On the choice of pressure that gives WSi2 (I4/mmm) a desired volume per atom

For WSi2 (I4/mmm), the aim is to find the pressure at which the volume per atom comes to 13.114 Å³ within 0.030 Å³. Calculations with PBEsol, carried out in VASP 6.6.1, settle the matter. Runs are possible at no settings other than 0, 2.5, 5 and 10 GPa, so the question can be answered only to within the spacing of this set.

The first run, at 0 GPa, gives 13.378 Å³. It is known that pressure lowers the volume per atom. With the current value too high, this fixes the side on which the search must continue, and the run with 2.5 GPa returned 13.238 Å³.

A straight line through the last two runs reaches the target at about 4.7 GPa. The nearest available setting is 5 GPa, which gives 13.105 Å³. This meets the target 13.114 Å³ within the tolerance, which concludes the search after three runs.